The target is a Fermi velocity of 8.75 ×10⁵ m/s, with a tolerance of 0.10 ×10⁵ m/s. We compute candidates from 9 crystals of space group P4/mmm that contain selenium one after the other, using LDA in FLEUR MaX-R8.1. We take the crystal structures as relaxed with r2SCAN and do not relax them again.

For each candidate we already know the mean atomic mass, given below:

```
candidate,mean atomic mass (u)
HgPtTeSe,150.6
CdPtTeSe,128.5
ZnPtTeSe,116.8
PtPbTeSe,152.2
CuGeTeSe,85.7
Cd2TeSe,107.8
CdSnSe2,97.3
CdPbSe2,119.4
CdPbSeS,107.7
```

Earlier results indicate that, among crystals of space group P4/mmm that contain selenium, the Fermi velocity is mostly higher when the mean atomic mass is higher. We let this guide the search.

1. For CdPbSeS, the first candidate, we obtain a Fermi velocity of 6.37 ×10⁵ m/s.
2. This is too low, so we take a crystal with a higher mean atomic mass next: CdPtTeSe, whose mean atomic mass is 128.5 u. It gives 8.77 ×10⁵ m/s.

This crystal is the one the search looks for, and the search ends after two runs.